We want a lattice parameter b of 3.34 Å for NaCNO (R3m), within 0.02 Å. The setting to change is the share of Na replaced by Li. All runs are PBE calculations in VASP 6.6.1. Only a fixed set of settings can be used. These are 0, 33.3, 66.7 and 100 %.

The first setting is 0 %. It gives 3.68 Å. The first run used the setting at one end of the range, and its result was too high. Only settings on one side remain. The next run uses 33.3 % and gives 3.58 Å. We moved the right way but not far enough. At 66.7 % we get 3.41 Å. Still not there. We continue in the same direction to 100 %, which gives 3.30 Å. So none of the available settings works. The results for the neighbours 66.7 % and 100 % enclose 3.34 Å, yet both lie outside the tolerance. The nearer one is 100 %, with 3.30 Å. A straight line through both results reaches 3.34 Å near 88 %.

The runs are summed up in the table that follows. They appear in the order in which they were made.

```
share replaced (%)  b (Å)
0                    3.68
33.3                 3.58
66.7                 3.41
100                  3.30
```